Problem: which of 8 crystals of three elements has a longitudinal speed of sound of 3.14 km/s, within 0.30 km/s? We calculate the longitudinal speed of sound one candidate at a time, with PET-MAD-S 1.6+D3(BJ) in UPET 0.3.1. We already know the mean nearest-neighbour distance for every candidate from earlier calculations. They are collected in the following table.

```
candidate          mean nearest-neighbour distance (Å)
Rb8SeS3 (Pm-3m)                                   3.35
CaNb2O6 (C2/m)                                    1.91
AlGa2As3 (Cmc2_1)                                 2.44
Al5GaN6 (P31m)                                    1.89
Si2SnN4 (Imma)                                    1.86
CsK2P (Heusler)                                   3.48
Zn2TeSe (R3m)                                     2.49
GaBP2 (R3m)                                       2.07
```

Earlier results for crystals of three elements show a trend. Those with a larger mean nearest-neighbour distance mostly have a lower longitudinal speed of sound. We use this to guide the choice.

The search begins with AlGa2As3, which gives 5.06 km/s. The result exceeds the target. The next candidate should have a larger mean nearest-neighbour distance. We take Zn2TeSe, whose mean nearest-neighbour distance is 2.49 Å, and obtain 4.03 km/s. This is too high. So we choose a crystal with a larger mean nearest-neighbour distance: Rb8SeS3, with 3.35 Å. It gives 3.03 km/s. The value matches the target within the tolerance. This crystal is the one sought, found after three runs.